# Substitution energy screening of antimony-doped crystals that contain silicon against a target value

This section searches 13 antimony-doped crystals that contain silicon for one with a substitution energy of 2.55 eV within 0.20 eV. Each candidate's substitution energy is calculated in turn with PET-OMat-S, using UPET 0.3.1.

The candidates and their change in volume per atom, as obtained in earlier calculations, are tabulated below.

| candidate | crystal structure | defect | change in volume (%) |
|---|---|---|---|
| MnSiN2 | Pna2_1 | Sb-doped, cell of 32 atoms | 3.515 |
| MoSi2 | P6_222 | Sb-doped, cell of 27 atoms | 2.929 |
| Pt2SiGe | Pmc2_1 | Sb-doped, cell of 32 atoms | 1.810 |
| Si2GeSnO8 | Immm | Sb-doped, cell of 48 atoms | -0.368 |
| Si3GeSn2N8 | Pm | Sb-doped, cell of 28 atoms | 0.153 |
| SnSiO4 | Cmmm | Sb-doped, cell of 24 atoms | 0.506 |
| Zr3Ti3SiGe2 | P-62m | Sb-doped, cell of 54 atoms | 0.787 |
| TiPt6Si2 | P-6 | Sb-doped, cell of 27 atoms | 2.799 |
| Si3Ge2SnC2 | P3m1 | Sb-doped, cell of 32 atoms | 0.533 |
| Zr5Si3 | P6_3/mcm | Sb-doped, cell of 48 atoms | 0.884 |
| Si2Ge3Sn | I-4m2 | Sb-doped, cell of 30 atoms | 0.340 |
| SrSiO3 | cubic perovskite | Sb-doped, cell of 40 atoms | 6.106 |
| Co3PdSi3Ge | R3 | Sb-doped, cell of 32 atoms | 2.095 |

Earlier results for antimony-doped crystals that contain silicon show that those with a larger change in volume per atom mostly have a higher substitution energy, and this guides the choice of candidates.

The first candidate is Sb-doped Si3Ge2SnC2, whose substitution energy comes out at 1.21 eV. This is too low, so a crystal with a larger change in volume per atom comes next: Sb-doped Co3PdSi3Ge, whose change in volume per atom is 2.095 %. It gives 1.40 eV. With the value below the target, a candidate with a larger change in volume per atom is needed, and Sb-doped MnSiN2 (3.515 %) gives 4.99 eV. Linear estimate from the last two results: change in volume per atom about 2.550 %. Closest remaining candidate: Sb-doped TiPt6Si2, at 2.799 %. Result: 1.18 eV. Drawing a straight line through the two latest results gives a change in volume per atom of about 3.056 %. Sb-doped MoSi2, with 2.929 %, is the nearest of those remaining and gives 2.58 eV. This is the crystal that was sought, and the search ends here.